The question: at which pressure does the density of TiAl3 (I4/mmm) reach 3.533 g/cm³, within 0.009 g/cm³? Calculations with PBE in GPAW 26.7.0 answer it. Runs are available only at 0, 1.5, 3 and 6 GPa.

At 1.5 GPa, the first run yields 3.401 g/cm³. At this point the value is too low. A known fact helps here: pressure raises the density. It points the search toward 6 GPa. The value for 6 GPa is 3.529 g/cm³. The result is close enough to 3.533 g/cm³. The search is complete after two runs.